Objective: identify which of 11 crystals that contain rhenium has a density of states near the Fermi level of 0.175 states/eV per atom, within 0.030 states/eV per atom. The density of states near the Fermi level is calculated for one candidate at a time with r2SCAN in VASP. Each candidate is listed with its mean atomic mass, which does not need to be calculated.

| candidate | structure | mean atomic mass (u) |
|---|---|---|
| TiRe7 | P2/m | 168.9 |
| Re3SnC | Pm-3m | 137.9 |
| ZrReSi | P-62m | 101.8 |
| Ga2Re | P6_3/mmc | 108.6 |
| AgRe2 | Fmmm | 160.1 |
| ReW3 | Pm-3n | 184.4 |
| ReB2 | P6_3/mmc | 69.3 |
| TiRe | CsCl type | 117.0 |
| Re7W3 | P3m1 | 185.5 |
| AlAgRe2 | P4/mmm | 126.8 |
| AlFeRe2 | Pmmm | 113.8 |

The choice is guided by earlier results for crystals that contain rhenium: in these, the density of states near the Fermi level is mostly higher where the mean atomic mass is higher.

For Re7W3, the first crystal calculated, the density of states near the Fermi level comes out as 0.869 states/eV per atom.

The value is too high. ZrReSi, with its lower mean atomic mass of 101.8 u, is calculated next and yields 0.243 states/eV per atom.

To lower the result, ReB2 is chosen, whose mean atomic mass is lower (69.3 u). Its value is 0.193 states/eV per atom.

The value lies within the tolerance around the target of 0.175 states/eV per atom, so this crystal is the one sought.